**Search over biaxial strain in the (001) plane for a target volume per atom of FeCoTeSe (Pmm2)**

It is to be determined at which biaxial strain in the (001) plane the volume per atom of FeCoTeSe (Pmm2) is 19.146 Å³, with a tolerance of 0.040 Å³. rev-vdW-DF2 calculations in VASP are used for this. Runs are possible at -2.25, -1.5, -0.75 and 0 % and at no other settings.

A first run was made at 0 %, giving 19.556 Å³.

The value obtained so far is too high. Since stretching a crystal usually gives it more volume, the next run is made with -0.75 %, which gives 19.392 Å³.

The direction of the last step was correct, but it did not go far enough. At -1.5 %, further on, 19.218 Å³ was obtained.

The next run was made further along, at -2.25 %, because the last step had not gone far enough. It gave 19.042 Å³.

Neither -2.25 % nor -1.5 % gives a result within the tolerance, although the target of 19.146 Å³ lies between their results and no setting exists between them. The setting -1.5 % comes closest, with 19.218 Å³. A linear estimate puts the target at about -1.81 %.